Among 10 crystals of space group P4_2/nmc, I searched for one with a mean nearest-neighbour distance of 1.9636 Å, within 0.0300 Å. The calculations used MACE-MPA-0 in MACE 0.3.16, one candidate per run. The candidates and their known mean atomic mass:

| candidate | mean atomic mass (u) |
|---|---|
| GdCo4B4 | 48.5 |
| ZrO2 | 41.1 |
| Li6CoO4 | 15.0 |
| NaAlH4 | 9.0 |
| NaClO4 | 20.4 |
| Cd3P2 | 79.8 |
| TiO2 | 26.6 |
| HfSe2 | 112.1 |
| Li6HgO4 | 27.8 |
| HfO2 | 70.2 |

Among crystals of space group P4_2/nmc, a higher mean atomic mass mostly goes with a larger mean nearest-neighbour distance. That is what earlier results show. It guided my choice here.

The search began with Cd3P2. That gives 2.5724 Å.

That is too high. So the next candidate has a lower mean atomic mass: NaClO4, at 20.4 u. It gives 1.6487 Å.

From the last two runs, a linear estimate gives a mean atomic mass of roughly 40.7 u. ZrO2 has 41.1 u, the nearest of those left. The result is 2.0911 Å.

The linear estimate from the last two results points to a mean atomic mass near 35.1 u. The closest remaining candidate is Li6HgO4, with 27.8 u. Its result is 1.9802 Å.

That settles it, after four runs in total.